Searching crystals that contain chlorine for a target band gap

We look for a crystal with a band gap of 0.8 eV, give or take 0.2 eV, among 8 crystals that contain chlorine. The band gap is computed for one candidate after another, with HSE06 in VASP. The geometries come from an earlier relaxation with PBEsol. We already have the mean atomic mass for all candidates, as listed below.

```
candidate            mean atomic mass (u)
Mg2PCl (P-6m2)                         29
Cs2NaYCl6 (Fm-3m)                      59
GdCl3 (P6_3/m)                         66
Ag2ClF (P4/mmm)                        68
Li5PS4Cl2 (Amm2)                       22
LiAuCl2 (P4/mmm)                       69
Na2BH4ClO4 (P4/nmm)                    13
Bi4PClO4 (C2/m)                        97
```

Past results for crystals that contain chlorine point the way: a higher mean atomic mass has mostly come with a smaller band gap, and the choice follows from that. Our first calculation is for Cs2NaYCl6 and gives 6.6 eV. The value lies above the target, and Bi4PClO4, whose mean atomic mass of 97 u is higher, is tried next. The result is 0.9 eV. This is the crystal we were looking for, so the search stops here.